Which of the crystals of space group I4mm meets a set formation energy

This search looked for a formation energy of -0.14 eV/atom, within 0.02 eV/atom, among 10 crystals of space group I4mm. The formation energy was computed candidate by candidate with rev-vdW-DF2 in CP2K.

The table below records the mean nearest-neighbour distance of each candidate, taken from earlier calculations.

\begin{tabular}{lr}
\hline
candidate & mean nearest-neighbour distance (Å) \\
\hline
LaRhSn3 & 2.78 \\
LaRhGe3 & 2.61 \\
Sc2Hf2Cu3Ag & 2.81 \\
Hg2IF & 2.42 \\
LaGa3Rh & 2.63 \\
WSiGe & 2.64 \\
Sc2Hf2CuAg3 & 2.87 \\
LaRhSi3 & 2.55 \\
Hg2ICl & 2.62 \\
Hg2IBr & 2.69 \\
\hline
\end{tabular}

For crystals of space group I4mm, earlier results indicated that the formation energy was mostly higher when the mean nearest-neighbour distance was larger. Candidates were picked on that basis. The first candidate was LaRhSn3, with a calculated formation energy of -0.53 eV/atom. Below target, so the search moved to a larger mean nearest-neighbour distance: Sc2Hf2CuAg3 (2.87 Å) gave -0.14 eV/atom. With this result inside the tolerance, the crystal was identified and no further candidates were examined. The search used two runs.